We want the biaxial strain in the (001) plane at which KTaO3 (cubic perovskite) has a minimum direct gap of 3.246 eV, give or take 0.010 eV. The runs below use r2SCAN in GPAW. You can't pick an arbitrary value here. Runs are possible only at -2, -1, 0, +1 and +2 %.

At 0 % the result is 3.281 eV. Too high, but a single run doesn't show the trend. A second run at +2 % gives 3.158 eV.

Fitting a straight line to the last two runs suggests +0.6 %. The closest setting on offer is +1 %, and the result is 3.222 eV. Between 0 % and +1 % the result passes through 3.246 eV, yet both land outside the tolerance. There is no setting in between to try. Of the two, +1 % comes closer, giving 3.222 eV. Interpolating linearly, the target would be reached at roughly +0.6 %.